Problem: determine the biaxial strain in the (0001) plane that gives Ti3Ta3Si2C4 (P3m1) a volume per atom of 12.784 Å³ ± 0.020 Å³. Method: PBE, as run in the unnamed plane-wave code. The setting can take only the values -1.6, -0.8, 0, +0.8 and +1.6 %, and each run uses one of these.

The search starts at -1.6 %. The result there is 12.354 Å³. The current value is too low, and stretching a crystal usually gives it more volume. Accordingly, -0.8 % is chosen next. It gives 12.454 Å³.

The last two results, joined by a straight line, meet the target at about +1.84 %. At +1.6 %, the available setting closest to this, the result is 12.784 Å³. This agrees with the target of 12.784 Å³ to within the tolerance, which ends the search after three runs.